This part of the data set records a search for the biaxial strain in the (0001) plane that brings the in-plane stress of SiGe7 (P3m1) to 1.4 GPa, to within 0.2 GPa, using calculations with PBE in VASP 6.6.1. The settings available for runs are -1, -0.5, +0.5 and +1 %, and each run uses exactly one of them.

A first calculation at +0.5 % returns 0.8 GPa. The result up to here was too low. Given that more stretching needs more tensile stress, the appropriate next setting was +1 %, and it gave 1.4 GPa. This meets the target of 1.4 GPa within the tolerance, and the search stopped after two runs in total.